# Which of the crystals of space group Fm-3m has the required band gap

We look among 11 crystals of space group Fm-3m for one with a band gap of 1.874 eV, to within 0.100 eV. Each candidate is calculated separately with LDA in SIESTA. Previous calculations provide the mean nearest-neighbour distance for every candidate:

```
candidate  mean nearest-neighbour distance (Å)
SrGe2PbO6                               2.0605
Ca2TiSiO6                               1.9431
TiSnBr6                                 2.5214
Na3Bi                                   3.2287
TiRh7                                   2.6645
Sr2VAlO6                                2.0262
BaCaLi2H6                               2.0312
Ba2ZnWO6                                2.1211
Ba2TaAlO6                               2.1237
Cu6AuPt                                 2.5799
AuPt7                                   2.7612
```

Among crystals of space group Fm-3m, a larger mean nearest-neighbour distance has mostly gone with a smaller band gap in earlier results, and this guides which candidate to try next.

1. We start with Cu6AuPt. It gives 0.000 eV.
2. Since the value is too low, the next choice is Sr2VAlO6, whose mean nearest-neighbour distance of 2.0262 Å is smaller. It yields 1.272 eV.
3. The result falls short, so we pick Ca2TiSiO6, with a smaller mean nearest-neighbour distance of 1.9431 Å. Its result is 2.497 eV.

The search ends without a result. Its guiding rule points to a mean nearest-neighbour distance in the range 1.9431 Å to 2.0262 Å, but the list of untried candidates contains nothing in that range. For reference, the closest value obtained was 1.272 eV, for Sr2VAlO6.